Which share of Pt replaced by Pd gives Cs2Pt3S4 (Fmmm) a lattice parameter c of 13.573 Å, within 0.020 Å? Runs with PBEsol in VASP are carried out until this is settled. Each run must use one of the following settings: 0, 33.3, 66.7 and 100 %.

The first run, at 33.3 %, gives 13.756 Å. This is too high. Since a single run does not show in which direction to proceed, a second run is made at 66.7 %. It gives 13.912 Å. This is further from the target than before. A run on the opposite side, at 0 %, yields 13.583 Å. Since this is within the tolerance, the search is complete.